Which of 9 crystals of space group I4_1/amd that contain aluminium has a density of 5.9 g/cm³, within 0.1 g/cm³? To answer this, the density of one candidate after another is calculated with PBE in Quantum ESPRESSO 7.5. The mean atomic mass is already known for each candidate and is listed in the following table.

| candidate | mean atomic mass (u) |
|---|---|
| TiAl | 37 |
| LiAlO2 | 16 |
| ScAlN2 | 25 |
| NbAl | 60 |
| V2AlO4 | 28 |
| Al2Mo | 50 |
| YAlN2 | 36 |
| Al | 27 |
| AlSb | 74 |

Among crystals of space group I4_1/amd that contain aluminium, a higher mean atomic mass has mostly gone together with a higher density in earlier results, and the search uses this as a guide.

The search starts with ScAlN2. Its calculated density is 4.1 g/cm³. The value is below the target. The next candidate therefore has a higher mean atomic mass: Al2Mo, at 50 u, gives 5.4 g/cm³. A straight line through the last two results puts the target at a mean atomic mass of about 60 u. Of the candidates left, NbAl (60 u) comes nearest, and it gave 5.9 g/cm³. This crystal meets the requirement, and the search is complete after three runs.